Energy above the bulk among sheets that contain molybdenum

The task is to find, among 14 sheets that contain molybdenum, one with an energy above the bulk of 0.486 J/m², within 0.020 J/m². Candidates are calculated one by one with PET-OMAD-S+D3(BJ) in UPET. The table lists the mean nearest-neighbour distance of each candidate from earlier calculations.

| candidate | form | mean nearest-neighbour distance (Å) |
|---|---|---|
| WMoS4 | 2 layers | 2.383 |
| CdMoTeO6 | 2 layers | 1.886 |
| Mo3SeS5 | single layer | 2.395 |
| Mo2SeS3 | 2 layers | 2.400 |
| W2Mo2SeS7 | single layer | 2.395 |
| WMoO4 | 2 layers | 2.013 |
| WMo2S6 | 3 layers | 2.382 |
| Mo2TeS3 | single layer | 2.433 |
| WMoSe4 | single layer | 2.509 |
| MoS2 | single layer | 2.383 |
| WMoTe2S2 | 3 layers | 2.495 |
| WMoSe2S2 | 3 layers | 2.422 |
| ZrMoTeO8 | single layer | 1.828 |
| MoTeSe | 4 layers | 2.572 |

Among sheets that contain molybdenum, those with a larger mean nearest-neighbour distance mostly have a higher energy above the bulk. We use this trend to choose the next candidate.

We start with WMoO4, which gives 0.611 J/m².

The result is above the target, so we pick a crystal with a smaller mean nearest-neighbour distance. This is ZrMoTeO8, with 1.828 Å. It yields 0.499 J/m².

That is within the tolerance. The answer is ZrMoTeO8, with 0.499 J/m².